## Target band gap in crystals of 5 elements

Which of 13 crystals of 5 elements has a band gap of 1.19 eV, within 0.07 eV? The band gap is calculated with r2SCAN in GPAW, one candidate at a time. The geometries come from a prior relaxation with r2SCAN+D3(BJ). The mean atomic mass of each candidate is known in advance:

| candidate | mean atomic mass (u) |
|---|---|
| CuSnH12N2O6 (P-1) | 14.5 |
| Al7GaTe3Se3S2 (Pm) | 58.9 |
| Ge2Sn2TeSe4S3 (P3m1) | 76.9 |
| CuPbH12N2O6 (P-1) | 18.5 |
| Al2Ga6Te3Se3S2 (Pm) | 72.3 |
| CuGeH12N2O6 (P-1) | 12.4 |
| Ag2C2SN2O (Pm) | 39.5 |
| GaIn3Te2SeS (P3m1) | 97.6 |
| TaNbW2Se4S4 (Pm) | 90.5 |
| HfTiTeSe2S (P3m1) | 90.7 |
| Al5Ga3Te3Se3S2 (Pm) | 64.2 |
| NbW2MoTe3S5 (Pm) | 91.6 |
| CuSiH12N2O6 (P-1) | 10.4 |

Earlier results for crystals of 5 elements show that those with a higher mean atomic mass mostly have a smaller band gap. This guides the choice of candidates. We start with TaNbW2Se4S4: 0.00 eV. The result falls short of the target. Moving to a lower mean atomic mass, we take Ag2C2SN2O (39.5 u), which gives 2.25 eV. The last two results, on a straight line, place the target near a mean atomic mass of 63.5 u. We take Al5Ga3Te3Se3S2, the closest of the rest at 64.2 u, and obtain 1.31 eV. A straight line through the last two results puts the target at a mean atomic mass of about 67.4 u. Of the remaining crystals, Al2Ga6Te3Se3S2 comes nearest (72.3 u) and gives 1.24 eV. This crystal fits the requirement within the tolerance, which completes the search after four runs.